## The minimum optical phonon frequency of crystals of space group P-4m2 that contain carbon and the choice of a crystal

Here the search runs over 9 crystals of space group P-4m2 that contain carbon. The aim is a minimum optical phonon frequency of 42 cm⁻¹, within 7 cm⁻¹, and each candidate is calculated separately with PBE in CP2K 2026.2.

The table below lists the mean nearest-neighbour distance of each candidate, as known from earlier calculations.

```
candidate  mean nearest-neighbour distance (Å)
GeSiC2                                    1.93
HfSiC2                                    2.00
GePb2C                                    2.50
WSiC2                                     1.95
MoSiC2                                    1.95
GeSn2C                                    2.40
Ge3C                                      2.20
ZrSiC2                                    2.01
Pb3C                                      2.60
```

For crystals of space group P-4m2 that contain carbon, previous results indicate that the mean nearest-neighbour distance and the minimum optical phonon frequency tend to move in opposite directions, those with a larger mean nearest-neighbour distance mostly having a lower minimum optical phonon frequency. We use this to pick candidates. The first candidate is WSiC2, whose minimum optical phonon frequency comes out as 197 cm⁻¹. This is too high, so the next candidate should have a larger mean nearest-neighbour distance: GeSn2C, with a mean nearest-neighbour distance of 2.40 Å. It gives 74 cm⁻¹. A linear estimate from the last two results places the target near a mean nearest-neighbour distance of 2.52 Å. The closest candidate left is GePb2C, with 2.50 Å. It yields 45 cm⁻¹. This crystal satisfies the search, which ends here after three runs.